## Locating a target longitudinal speed of sound within a set of crystals of space group R3m

To find a crystal among 13 crystals of space group R3m with a longitudinal speed of sound of 5.62 km/s (within 0.10 km/s), candidates were calculated one after another at the MACE-MPA-0 level using MACE 0.3.16. The volume per atom of each candidate is known from earlier calculations and is listed in the following table.

| candidate | volume per atom (Å³) |
|---|---|
| Li4ZnAg2Sn | 16.95 |
| Zn3Cu2O5 | 12.15 |
| TaNb2AlCo8 | 12.50 |
| YTaNi2Sn2 | 19.62 |
| ZrHfCO | 12.46 |
| VSi2B | 11.87 |
| SrHfO2 | 17.95 |
| CaZnO2 | 15.21 |
| Zr2AuRhSn2 | 22.26 |
| Al4Bi3AsO12 | 11.80 |
| CdSnAsP | 27.94 |
| HfTa2NbC4 | 11.51 |
| Al5As4P | 22.80 |

For crystals of space group R3m, earlier results indicate that the longitudinal speed of sound is mostly lower where the volume per atom is larger. We use this to guide the choice.

1. The first candidate is HfTa2NbC4, with a calculated longitudinal speed of sound of 7.13 km/s.
2. Being too high, this led us to a candidate with a larger volume per atom, namely SrHfO2 (17.95 Å³), for which the calculation gives 3.84 km/s.
3. On a linear estimate from the two most recent results, the target corresponds to a volume per atom near 14.47 Å³. The closest remaining candidate is CaZnO2, at 15.21 Å³. Its result is 5.57 km/s.

This crystal is therefore the one that was looked for, and the search ends after three runs.